### Biaxial strain in the (001) plane as a handle on the mean nearest-neighbour distance of Ba2SrTi3O9 (P4mm)

For Ba2SrTi3O9 (P4mm), the task is to tune the biaxial strain in the (001) plane until the mean nearest-neighbour distance is 2.04 Å to within 0.01 Å. The calculations were done with PBEsol in VASP. For reference, the setup only allows runs at -2.4, -1.2, 0, +1.2 and +2.4 %.

At 0 %, the first calculation comes out at 2.08 Å. The current value is too high, and stretching a crystal usually moves its atoms apart. That makes -1.2 % the sensible next step. It gave 2.06 Å. From the last two runs, a linear estimate gives about -2.4 %. The next run is at -2.4 %, the closest setting available, and it gives 2.04 Å. This one is inside the tolerance, which ends the search.